Finding the strain along [001] under uniaxial stress that gives Ga3AsP2 (Imm2) the wanted density

This entry tracks the search for the strain along [001] under uniaxial stress that brings the density of Ga3AsP2 (Imm2) to 4.518 g/cm³, within 0.004 g/cm³, using r2SCAN calculations in GPAW. We only have calculations at -2.4, -1.2, 0, +1.2 and +2.4 %, so those are the settings to choose from.

The first run, at 0 %, gives 4.497 g/cm³. So far the result is too low. We know that stretching a crystal usually lowers its density, so the search moves to -2.4 %. That run gives 4.538 g/cm³. A linear estimate from the last two runs points to about -1.2 %. We use -1.2 %, the closest setting available, and get 4.518 g/cm³. It is within the tolerance, so the search is done after three runs.